The task is to find, among 13 crystals of two elements, one with a density of 4.6 g/cm³ within 0.2 g/cm³. Candidates are calculated one by one with EAM in LAMMPS. The mean atomic mass of the candidates, known in advance, is listed below.

```
candidate,structure,mean atomic mass (u)
AlCu3,P-3m1,54
Ag4Mo,I4/m,105
Ti3W,R-3m,82
Ag2Mo,Immm,104
Ta2Pt,I4/mcm,186
Cu5Pt,C2/m,85
Ni3Pd,Imm2,71
Cu2Ag,P-3m1,78
NiCu5,P-3m1,63
Al3Ag,P2/c,47
Fe3Ni5,Pm,58
CoAg,Cmmm,83
Co4Pd,Immm,68
```

The search is guided by a trend seen in earlier results for crystals of two elements: where the mean atomic mass is higher, the density is mostly higher as well.

The calculation for Ag2Mo comes first and yields 10.0 g/cm³. The result is too high. A crystal with a lower mean atomic mass follows, Al3Ag at 47 u, and gives 4.7 g/cm³. This is the crystal that was looked for, and the search stops here.